Which of 9 crystals that contain boron has a refractive index of 2.15, within 0.05? We calculate the refractive index for one candidate at a time, with PBE in VASP 6.6.1. We already know the minimum direct gap of every candidate from earlier calculations. Here they are.

<table>
<tr><th>candidate</th><th>structure</th><th>minimum direct gap (eV)</th></tr>
<tr><td>InB3N4</td><td>P-43m</td><td>3.396</td></tr>
<tr><td>Al3BP4</td><td>P-43m</td><td>1.322</td></tr>
<tr><td>BP</td><td>zinc blende</td><td>3.393</td></tr>
<tr><td>K2ZrAlBO6</td><td>R3m</td><td>3.465</td></tr>
<tr><td>LiPbBO4</td><td>I-4</td><td>1.652</td></tr>
<tr><td>B4PN3</td><td>P-43m</td><td>1.705</td></tr>
<tr><td>AlBO3</td><td>R-3c</td><td>5.932</td></tr>
<tr><td>AlGaB2N4</td><td>Pm</td><td>3.991</td></tr>
<tr><td>BN</td><td>wurtzite</td><td>8.224</td></tr>
</table>

For crystals that contain boron, earlier results link the two properties: when the minimum direct gap is larger, the refractive index is mostly lower. We choose candidates with this in mind. The search begins with B4PN3, at a refractive index of 2.47. The result lies above the target. The next candidate needs a larger minimum direct gap. We take BP (3.393 eV) and get 3.03. Here the guide does not hold. BP moves away from the target, so the minimum direct gap is not the whole story. We go on. We need a lower value, so we move to a larger minimum direct gap. BN has 8.224 eV and gives 2.15. This is the crystal we are looking for, so the search ends.